Calculations with PBEsol in GPAW 26.7.0 determine at which biaxial strain in the (001) plane the mean nearest-neighbour distance of Al8SbAs7 (Pm) reaches 2.4786 Å, to within 0.0010 Å. Calculations are available only at -1, 0, +1 and +2 %.

Run one, at 0 %: 2.4707 Å. It is known that stretching a crystal usually moves its atoms apart. The value so far is too low, so the search continues with +2 %, which yields 2.4862 Å. A straight line through the last two runs reaches the target at about +1.0 %. The nearest available setting, +1 %, gives 2.4791 Å. That result meets the target of 2.4786 Å within the tolerance. The search stops after three runs.